### A worked example: setting the volume per atom of ZrSiC2 (P6_3mc) through the biaxial strain in the (0001) plane

We wish to determine the biaxial strain in the (0001) plane that brings the volume per atom of ZrSiC2 (P6_3mc) to 13.13 Å³, to within 0.04 Å³. The calculations are made in UPET with PET-OMAD-S+D3(BJ). In the present case, a calculation can be run at -2.4, -1.2, 0, +1.2 and +2.4 % only.

We begin at 0 % and obtain 12.94 Å³. The current value is too low. From physics we expect the following: stretching a crystal usually gives it more volume. Following this, we continue with +2.4 % and obtain 13.37 Å³. The last two runs define a straight line, which crosses the target at approximately +1.1 %. At the nearest available setting, +1.2 %, we obtain 13.15 Å³. The result meets the target of 13.13 Å³ within the tolerance, and no further runs are needed.